We want to find the biaxial strain in the (0001) plane at which SiSnC2 (P3m1) has a strain normal to the plane of 0.4 %, to within 0.1 %, using PBE in GPAW 26.7.0. Because runs can only be done at -2.4, -1.2, +1.2 and +2.4 %, the question has to be settled at one of these settings.

A first run at -2.4 % comes out at 0.7 %. Our current value is too high. Physics points the way here: a crystal that is stretched in a plane usually gets thinner across it. Following that, we moved to +1.2 % and obtained -0.3 %. The linear estimate from the last two runs is about -1.3 %. The closest setting we can use is -1.2 %, which yields 0.4 %. That is close enough to the target of 0.4 %, and no further runs are needed.